We looked for the biaxial strain in the (0001) plane that brings the density of LiCuS (P6_3/mmc) to 3.710 g/cm³ (tolerance 0.005 g/cm³), calculating with PBE in VASP. We can carry out calculations at 0, +1, +2 and +3 %, and at no other settings.

The run at 0 % comes out at 3.752 g/cm³. The value so far is too high. Since stretching a crystal usually lowers its density, the next run uses +2 %, which gives 3.677 g/cm³. The last two points, joined by a straight line, meet the target at about +1.1 %. We used +1 %, the nearest setting, which gives 3.712 g/cm³. That falls within the tolerance, which ends the search after three runs.